We sought the strain along [010] under uniaxial stress at which the volume per atom of Si3Ge5Sn2 (Imm2) reaches 23.04 Å³ within 0.04 Å³, using LDA calculations in CP2K. Calculations are available only at the following settings: -1.5, 0, +1.5 and +3 %.

The first run, at 0 %, gives 22.96 Å³.
It is known that stretching a crystal usually gives it more volume. As the value so far was too low, the search moved to +1.5 %, where the result was 23.17 Å³.
Between the neighbouring settings 0 % and +1.5 %, the computed values enclose the target of 23.04 Å³, yet both lie outside the tolerance. The best available result is therefore that of 0 %, 22.96 Å³. On linear interpolation, the target would be reached at approximately +0.6 %.